## The electronic permittivity of KNbO3 (cubic perovskite) as a function of biaxial strain in the (001) plane, and where it hits the target

Target: an electronic permittivity of 6.70 for KNbO3 (cubic perovskite), with a tolerance of 0.01. The setting to vary is the biaxial strain in the (001) plane, and the calculations use PBEsol in VASP 6.6.1. Only the settings 0, +0.75, +1.5 and +2.25 % are available, so the search is limited to these values.

At 0 %, the first result is 6.53. The value from the first run, made at the extreme setting, is too low. With only one direction left, we take +1.5 % next. The result is 6.64.

A straight line through the last two runs reaches the target at about +2.32 %. The nearest available setting is +2.25 %, which gives 6.70. With 6.70 at +2.25 %, the target is met. In total we needed three runs.